Here the question is which of 11 crystals of space group P3m1 gives a minimum optical phonon frequency of 27 cm⁻¹. A deviation of 3 cm⁻¹ is allowed. The minimum optical phonon frequency is calculated candidate by candidate, using r2SCAN in the unnamed code. The table below shows the mean nearest-neighbour distance for each candidate. These values come from earlier calculations.

```
candidate    mean nearest-neighbour distance (Å)
MgGeSbN                                    2.121
Al3Ga2InP6                                 2.384
MgGeN2                                     1.872
Zn3CdTe2Se2                                2.554
MgCdSeS                                    2.505
In3AsPN                                    2.384
Hg3TeSeS                                   2.667
MgZn3Se2S2                                 2.403
Mg2ZnCdSe4                                 2.541
AlGa2In3N6                                 2.002
Cd3HgS4                                    2.548
```

The choice is guided by earlier results. In crystals of space group P3m1, the mean nearest-neighbour distance and the minimum optical phonon frequency mostly move in opposite directions. A larger mean nearest-neighbour distance points to a lower minimum optical phonon frequency.

Start with In3AsPN. The calculation gives 40 cm⁻¹. That is too high. So the next crystal should have a larger mean nearest-neighbour distance. The choice is MgCdSeS, with a mean nearest-neighbour distance of 2.505 Å. It gives 59 cm⁻¹. This step went the wrong way. MgCdSeS was chosen for its mean nearest-neighbour distance, but the result moved away. The mean nearest-neighbour distance alone does not decide. The search continues. Since the result is too high, I moved to a crystal with a larger mean nearest-neighbour distance, namely Hg3TeSeS (2.667 Å), which gives 15 cm⁻¹. A straight line through the last two results puts the target at a mean nearest-neighbour distance of about 2.623 Å. Among the crystals left, Zn3CdTe2Se2 comes nearest, at 2.554 Å. It gives 28 cm⁻¹. That is close enough to 27 cm⁻¹. So this crystal is the answer. It took four runs.